At which pressure does the density of Si2GeN4 (R3m) reach 5.048 g/cm³, within 0.008 g/cm³? Calculations with LDA in VASP answer this. We are restricted to the settings 0, 2.5, 5, 7.5 and 10 GPa, since these are the only ones for which calculations can be run.

We begin at 7.5 GPa and obtain 5.172 g/cm³. It helps here to recall that pressure raises the density. The value obtained so far is too high, so the next run uses 5 GPa, on the side this indicates, and yields 5.132 g/cm³. The last two runs, joined by a straight line, point to roughly -0.2 GPa. At 0 GPa, the nearest available setting, the result is 5.048 g/cm³. With this result inside the tolerance, the search is complete. It took three runs.